At which pressure does the mean nearest-neighbour distance of SnPbBi2 (R3m) reach 3.125 Å, within 0.004 Å? LDA calculations in GPAW answer this. The answer is limited to the computed settings, which are 0, 2, 4 and 6 GPa.

The search begins at 6 GPa with a result of 3.036 Å. The current result is too low, and pressure usually brings the atoms closer together. The search therefore moves to 2 GPa. This gives 3.089 Å. Drawing a straight line through the last two runs puts the target near −0.7 GPa. The closest available setting is 0 GPa, which gives 3.124 Å. With this run the target of 3.125 Å is reached within the tolerance, after three runs in all.